The runs below search 12 crystals of space group Cmcm for one whose Fermi velocity is 4.367 ×10⁵ m/s, allowing 0.050 ×10⁵ m/s either way. Each run covers one candidate and uses PBE in GPAW. The following table collects the volume per atom of the candidates, as found in earlier calculations.

| candidate | volume per atom (Å³) |
|---|---|
| ScGe | 19.3 |
| BaSn | 40.3 |
| BaSi | 31.9 |
| NiB | 8.1 |
| WB | 10.5 |
| ZrSi | 17.7 |
| SrSi | 27.8 |
| VB | 9.1 |
| YSi | 21.7 |
| YGe | 22.9 |
| BaGe | 33.8 |
| CaSi | 23.9 |

Among crystals of space group Cmcm, earlier results suggest that the Fermi velocity mostly falls as the volume per atom rises. The search uses this to choose the next candidate.

1. The first candidate is CaSi, and its Fermi velocity comes out as 3.744 ×10⁵ m/s.
2. That is below the target. The next candidate therefore has a smaller volume per atom: ZrSi, at 17.7 Å³, which gives 4.778 ×10⁵ m/s.
3. Drawing a straight line through the last two points gives a volume per atom of roughly 20.2 Å³ for the target, and the nearest remaining candidate, ScGe (19.3 Å³), yields 4.411 ×10⁵ m/s.

It matches the target of 4.367 ×10⁵ m/s, so the search ends here.